Electronic permittivity of MgSe (NiAs type) as a function of share of Se replaced by S

Target: an electronic permittivity of 5.81 ± 0.04 for MgSe (NiAs type). Parameter varied: share of Se replaced by S. Method: r2SCAN+D4, the unnamed code. Calculations can be carried out at the following settings only: 0, 16.7, 66.7, 83.3 and 100 %.

Starting at 66.7 %, the calculation yields 5.22. Below target, direction unknown. Second run at 0 %: 5.82.

This meets the target of 5.81 within the tolerance, and the search stops here. Interpolated between neighbouring runs, exactly 5.81 falls at about 1.1 %.